This search goes through 14 crystals that contain gallium to find one with an elastic constant C11 of 248.68 GPa, within 9.00 GPa. The elastic constant C11 is calculated with PBEsol in VASP, one candidate at a time.

Here is the formation energy of every candidate, taken from earlier calculations:

| candidate | structure | formation energy (eV/atom) |
|---|---|---|
| GaB3P4 | P-43m | −0.2205 |
| Al3Ga2As3P2 | R3m | −0.4242 |
| Ba2TaGaO6 | P4/mmm | −2.8006 |
| Al2GaBiAs2 | I-4m2 | −0.1638 |
| Ga3InAs2N2 | P3m1 | −0.0150 |
| ScAl2GaN4 | R3m | −1.2075 |
| YGaN2 | R3m | −0.8949 |
| Sc2AlGaO6 | P-6m2 | −3.0866 |
| Sc3GaC | Pm-3m | −0.7078 |
| Ga3InN4 | P-43m | −0.4294 |
| Ga3AlN4 | P-43m | −0.8389 |
| Ga4SbAs2P | P-42m | −0.2495 |
| AlGa3Sb4 | R3m | −0.1177 |
| ScGaO3 | R3c | −2.7631 |

For crystals that contain gallium, earlier results show a common pattern: when the formation energy is higher, the elastic constant C11 is mostly lower. Let's use that to pick candidates.

1. First on the list is Ga3InAs2N2, which gives an elastic constant C11 of 134.63 GPa.
2. This is too low, so a crystal with a lower formation energy is taken next: ScAl2GaN4, with −1.2075 eV/atom. It gives 494.70 GPa.
3. Using a straight line through the two latest results, the estimate is a formation energy of about −0.3927 eV/atom. Of the candidates left, Al3Ga2As3P2 (−0.4242 eV/atom) is closest, and its result is 142.91 GPa.
4. A straight line through the last two results puts the target at a formation energy of about −0.6597 eV/atom. Among the crystals left, Sc3GaC comes nearest (−0.7078 eV/atom), and it gives 248.30 GPa.

Here we have found the crystal we wanted, after four runs.